The task is to find, among 13 crystals that contain oxygen, a crystal with a mean nearest-neighbour distance of 1.747 Å, to within 0.020 Å. Each candidate is calculated separately with r2SCAN in the unnamed plane-wave code.

The mean atomic mass needs no new calculation. Its values for all candidates are:

| candidate | mean atomic mass (u) |
|---|---|
| Sr4MnCuO6 (C2/m) | 47.08 |
| NbBiO4 (I4_1/a) | 60.98 |
| SrTaNb2O6 (Amm2) | 55.04 |
| TiO2 (C2/m) | 26.62 |
| SrMgOsO4 (I4mm) | 52.31 |
| TaAlO4 (P-4m2) | 45.32 |
| Ba4Zr5PbO15 (Cmmm) | 58.10 |
| LiTa2AgO6 (R32) | 57.27 |
| NaCa2Ta3O10 (P4/mmm) | 50.37 |
| Co2As2O7 (C2/m) | 34.52 |
| NaBiO2 (P2_1/m) | 65.99 |
| Ba3ZrTi2O9 (P4/mmm) | 49.53 |
| NaBi4IO6 (P6/mmm) | 90.15 |

Among crystals that contain oxygen, a higher mean atomic mass has mostly gone with a larger mean nearest-neighbour distance in earlier results. The search uses this to choose candidates.

First we calculate LiTa2AgO6: the mean nearest-neighbour distance is 2.032 Å. We need a lower value and therefore a lower mean atomic mass. The next candidate, Co2As2O7 (34.52 u), yields 1.758 Å. This crystal is the one that was looked for, and the search ends.